For Au2Bi (cubic Laves), the density depends on pressure. Which value gives 16.31 g/cm³, within 0.03 g/cm³? PBEsol calculations in GPAW 26.7.0 decide. Only a limited set of settings is available. It consists of 0, 2, 4 and 6 GPa.

First try: 0 GPa. This gives 15.82 g/cm³. Here the result is too low. It is known that pressure raises the density. Following this, we try 2 GPa. It yields 16.07 g/cm³.

The linear estimate from the last two runs is 3.9 GPa. Nearest to that is 4 GPa, which gives 16.30 g/cm³. The result matches 16.31 g/cm³ within the tolerance. We stop here.